There are 11 crystals that contain indium to choose from. We look for one with an elastic constant C11 of 133 GPa, within 8 GPa, calculating one candidate at a time with MACE-MPA-0 in MACE 0.3.16. For each candidate, the formation energy is already known from previous calculations. The table below shows these values.

| candidate | formation energy (eV/atom) |
|---|---|
| Ga3In2Sb5 (R3m) | -0.128 |
| In3CoCu (P3m1) | 0.014 |
| AlGaInP3 (P3m1) | -0.401 |
| Ga3In5Ir4 (P-43m) | -0.190 |
| LiMg2In2Pd3 (P-4m2) | -0.596 |
| Ti4In2SiO (P-3m1) | -0.787 |
| Sc3InN (Pm-3m) | -1.150 |
| Ga2InB2Sb5 (R3m) | 0.244 |
| LuInN2 (P4/mmm) | -0.839 |
| TaNbIn2Fe4 (R-3m) | 0.026 |
| AlInAu6 (P4/mmm) | -0.147 |

Among crystals that contain indium, a higher formation energy has in earlier results mostly gone together with a lower elastic constant C11. The search draws on this tendency. A first calculation for Ga3In2Sb5 gives an elastic constant C11 of 79 GPa. The result falls short of the target. We therefore turn to AlGaInP3, whose formation energy of -0.401 eV/atom is lower. Its value is 137 GPa. The tolerance is satisfied. The search ends with this crystal.